# Searching over the pressure to reach a target volume per atom for Zn5SeS4 (R3m)

The task was to find the pressure that brought the volume per atom of Zn5SeS4 (R3m) to 19.1 Å³, within 0.1 Å³. Each run was a PBEsol calculation done in VASP. We restricted ourselves to 0, 3, 6 and 12 GPa, because no calculations could be carried out at any other setting.

As a starting point we chose 0 GPa. The result was 19.8 Å³. At this point the value was too high. We knew that pressure lowers the volume per atom, so we chose 6 GPa as the next setting, on the side that this pointed to. It gave 18.5 Å³. A straight line through the last two runs reached the target at about 3.2 GPa. The nearest setting available was 3 GPa, which gave 19.1 Å³. That result fell within the tolerance of the target, and we ended the search after three runs.